**Finding the biaxial strain in the (001) plane that brings C (diamond) to a chosen in-plane stress**

At which biaxial strain in the (001) plane does the in-plane stress of C (diamond) reach -19.331 GPa, within 2.000 GPa? Calculations with AIREBO in LAMMPS 22 Jul 2025 answer this. Each candidate setting must come from this list: -1.6, -0.8, +0.8 and +1.6 %.

Starting at +1.6 %, we get 17.648 GPa. The value so far is too high. Since more stretching needs more tensile stress, the next run moves to +0.8 %, which gives 9.260 GPa. A linear estimate from the last two results points to about -1.93 %. We run the closest setting, -1.6 %, and get -20.665 GPa. This result lies close enough to the target of -19.331 GPa, and the search ends after three runs.

Every run mentioned so far appears in the table below, listed in the order it took place.

```
strain (%)  in-plane stress (GPa)
1.6                        17.648
0.8                         9.260
-1.6                      -20.665
```